The question addressed here is at which pressure the lattice parameter a of Li3BiS3 (R3c) comes to 10.325 Å, allowing a deviation of 0.050 Å. Calculations with PBEsol, run in GPAW, are used to answer it. The settings available for runs are 0, 5, 10, 15 and 20 GPa, and each run uses exactly one of them.

The first run, at 0 GPa, gives 10.777 Å. The value so far was too high, and since pressure usually shortens the lattice parameters, the search moved to 10 GPa, which gave 10.125 Å. A linear estimate from the last two runs places the target near 6.9 GPa, so the next run is made at the nearest available setting, 5 GPa. It yields 10.359 Å. As this lies within the tolerance of the target, the search ended at this point.